For Sn2Se3S (P-3m1), the question is at which biaxial strain in the (0001) plane the mean nearest-neighbour distance reaches 2.658 Å, within 0.003 Å. Calculations with PBE+D3(BJ) in VASP 6.6.1 answer it one run at a time. Only the following settings can be computed: -3, -1.5, 0, +1.5 and +3 %.

Starting at 0 %, the calculation returns 2.687 Å.

The value so far is too high. Since stretching a crystal usually moves its atoms apart, the next setting to try is -3 %, on the side this points to. It gives 2.656 Å.

The target of 2.658 Å has now been reached closely enough, and the search finishes after two runs.

If we interpolate between the runs, the setting for exactly 2.658 Å comes out at about -2.81 %.